Which of the 15 crystals of space group Pm-3m has a transverse speed of sound of 2.2 km/s, to within 0.2 km/s? Calculations with PBEsol in VASP 6.6.1 answer this, taking one candidate at a time. The mean atomic mass of each candidate, known beforehand, is given in the table.

| candidate | mean atomic mass (u) |
|---|---|
| Sc3TiN4 | 29.85 |
| ZrHf3N4 | 85.34 |
| Sr3ZnO4 | 49.03 |
| Na4I3Br | 69.07 |
| Cs3LiBr4 | 90.66 |
| Ba3GeO | 100.12 |
| Zn3SnTe4 | 103.16 |
| CsRb3I4 | 112.11 |
| Sc3HfN4 | 46.17 |
| Y3TlC | 96.62 |
| Y3MgO | 61.40 |
| SrCd3O4 | 61.11 |
| Sc3ZrN4 | 35.27 |
| LaB6 | 29.11 |
| Hf3TiC4 | 78.92 |

For crystals of space group Pm-3m, earlier results indicate that the transverse speed of sound is mostly lower where the mean atomic mass is higher. The search uses this as a guide.

Run 1: Y3MgO, 3.3 km/s. Too high. Next: Hf3TiC4, with a higher mean atomic mass (78.92 u). Result: 4.1 km/s. Contrary to the guide, Hf3TiC4 moves the result away from the target. The mean atomic mass is therefore not the only factor, and the search goes on. Since the value lies above the target, CsRb3I4 is chosen for its higher mean atomic mass of 112.11 u. It yields 1.2 km/s. From a straight line through the two latest results, the mean atomic mass sought is about 100.67 u, so Ba3GeO, whose mean atomic mass of 100.12 u is nearest among those remaining, is calculated next. It gives 2.2 km/s. With this result the crystal matches the target of 2.2 km/s within the tolerance, and the search stops.